The question addressed is which of 10 crystals that contain aluminium has a minimum direct gap of 1.649 eV, within 0.200 eV. The minimum direct gap is calculated one candidate at a time with RPBE in VASP. The mean nearest-neighbour distance of each candidate, as known from earlier calculations, is listed in the following table.

```
candidate           mean nearest-neighbour distance (Å)
Al2O3 (R-3c)                                     1.8850
ScAlN2 (P4/mmm)                                  2.1795
SrHfAl2O6 (R32)                                  1.9873
Al5InAs6 (P31m)                                  2.5115
Al2O3 (R-3)                                      1.8766
HfAl2PbO6 (P4/mmm)                               2.0122
Al5InP6 (P31m)                                   2.4095
AlFe2BiO6 (R3)                                   1.9947
ScAlN2 (Pmmn)                                    2.0996
Ba2TaAlO6 (Fm-3m)                                2.1923
```

In choosing candidates, use is made of earlier results for crystals that contain aluminium, in which a smaller minimum direct gap was mostly found where the mean nearest-neighbour distance was larger.

1. A first calculation was made for SrHfAl2O6, giving 3.669 eV.
2. Since the result was too high, Ba2TaAlO6 was chosen next for its larger mean nearest-neighbour distance of 2.1923 Å. A value of 3.530 eV was obtained.
3. That is too high, so the next candidate should have a larger mean nearest-neighbour distance: Al5InP6, with a mean nearest-neighbour distance of 2.4095 Å. It gives 2.115 eV.
4. A straight line through the last two results puts the target at a mean nearest-neighbour distance of about 2.4810 Å. Of the remaining candidates, Al5InAs6 comes nearest (2.5115 Å), and it gave 1.305 eV.

At this stage the search is considered complete, with no crystal found. The results so far, read together with the search rule, point to a mean nearest-neighbour distance between 2.4095 Å and 2.5115 Å. No untried candidate is located in that range. Of all the results, the one for Al5InAs6 came closest, at 1.305 eV. The total effort amounted to four runs.